Using UPET 0.3.1 with PET-OMat-S, candidates among 9 crystals that contain zirconium are calculated one by one until one has a Debye temperature of 669 K, within 20 K. The mean atomic mass, already known, is listed for each candidate:

\begin{tabular}{lrr}
\hline
candidate & structure & mean atomic mass (u) \\
\hline
ZrHf2CN2 & P3m1 & 81 \\
LuZrHf2 & Pmm2 & 156 \\
ZrSi5N8 & I-4 & 25 \\
ZrCr3N4 & Cmmm & 38 \\
ZrFe6Si6 & P6/mmm & 46 \\
ZrHf2WN4 & P-3m1 & 86 \\
ScZr2V & Pmm2 & 70 \\
ZrNbCN & I4\_1md & 53 \\
BaZrPCl & R3m & 74 \\
\hline
\end{tabular}

Earlier results for crystals that contain zirconium show that those with a higher mean atomic mass mostly have a lower Debye temperature. This guides the choice.

First candidate: ZrHf2WN4, with a Debye temperature of 469 K. The result is below target. Next comes ZrFe6Si6, whose mean atomic mass is lower at 46 u, and it gives 553 K. The result lies below the target. The next candidate therefore has a lower mean atomic mass: ZrSi5N8, at 25 u, which gives 689 K. This is the crystal that was looked for, so the search stops here.